Among 11 films with (001) faces, we looked for an ionisation energy of 6.3 eV to within 0.2 eV, calculating one candidate at a time with HSE06 in VASP 6.6.1. Before these calculations, all structures had already been relaxed with PBE. The table below lists the band gap of each candidate, taken from earlier calculations.

```
candidate       crystal structure                    film  band gap (eV)
PbS(001)                rock salt                  12.0 Å          1.946
Si2Sn3O10(001)                  –  8 Å, Si at the surface          1.903
SiO2(001)                P4_12_12                  12.4 Å          5.404
GeO2(001)                P4_12_12                   9.1 Å          3.751
SrO(001)                rock salt                  10.4 Å          3.369
TiGe2O6(001)                   C2                  17.6 Å          5.694
GeSnO4(001)                  P2/c                   5.1 Å          4.303
Si2SnO6(001)                    –  8 Å, Sn at the surface          1.617
MgO(001)                rock salt                  12.7 Å          4.955
Si(001)                      C2/m        11.1 Å, H-capped          1.827
BiF3(001)                    Pnma                   7.6 Å          5.731
```

Earlier results had shown that, for films with (001) faces, the band gap and ionisation energy mostly rise together, a larger band gap going with a higher ionisation energy. This informed the choice.

For PbS(001), the first candidate, the result was 4.9 eV.

This was too low, so a crystal with a larger band gap came next: SrO(001), whose band gap is 3.369 eV. It gave 4.5 eV.

For SrO(001), the value moved away from the target, which showed that the band gap was not the only factor. We carried on with the search. Since the result was too low, we chose MgO(001), with a larger band gap (4.955 eV). Its result was 6.4 eV.

The result was within the tolerance, and the search ended with this crystal.